Search among crystals that contain magnesium for a specified minimum direct gap

Using VASP with LDA, the minimum direct gap is calculated for candidates from 8 crystals that contain magnesium, one at a time, until one reaches 1.090 eV within 0.200 eV. Note on method: the structures were relaxed with r2SCAN ahead of, and independently of, the calculations reported here.

The candidates, with their previously known mean atomic masses, are these:

<table>
<tr><th>candidate</th><th>structure</th><th>mean atomic mass (u)</th></tr>
<tr><td>MgPb2Te2Se</td><td>I4mm</td><td>128.81</td></tr>
<tr><td>K4MgAsP</td><td>R3m</td><td>40.94</td></tr>
<tr><td>Mg2Zn2CdS5</td><td>Imm2</td><td>45.21</td></tr>
<tr><td>MgSiN2</td><td>R-3m</td><td>20.10</td></tr>
<tr><td>Mg2SiGeO6</td><td>R3</td><td>24.53</td></tr>
<tr><td>Mg3As2</td><td>Pn-3m</td><td>44.55</td></tr>
<tr><td>SrMgC4</td><td>Cmmm</td><td>26.66</td></tr>
<tr><td>MgO</td><td>R3m</td><td>20.15</td></tr>
</table>

Earlier results for crystals that contain magnesium show that those with a higher mean atomic mass mostly have a smaller minimum direct gap, and this guides the choice of candidates. A first calculation, for MgO, returns 3.497 eV. This is too high, so a crystal with a higher mean atomic mass comes next: Mg2Zn2CdS5, whose mean atomic mass is 45.21 u. It gives 1.900 eV. Since the result is above the target, MgPb2Te2Se is chosen next for its higher mean atomic mass of 128.81 u. Its result is 0.798 eV. The search ends without a match. Judging by the results so far and the rule used to guide the search, the sought crystal should have a mean atomic mass between 45.21 u and 128.81 u, yet none of the untried candidates falls within that range. The closest result was that of MgPb2Te2Se, at 0.798 eV.